Using r2SCAN in the unnamed code, the pressure is varied until the lattice parameter a of AlRh (CsCl type) lies within 0.001 Å of 2.951 Å. Runs are possible at 0, 1.5, 3, 4.5 and 6 GPa only, so the answer has to be one of these settings.

Starting at 0 GPa, the calculation gives 2.977 Å. The value so far is too high. Since pressure usually shortens the lattice parameters, the next setting is 1.5 GPa, which gives 2.971 Å. According to a straight line through the two latest runs, the target should be met near 6.5 GPa. The nearest setting, 6 GPa, gives 2.951 Å. That result lies close enough to 2.951 Å, so no further run is needed.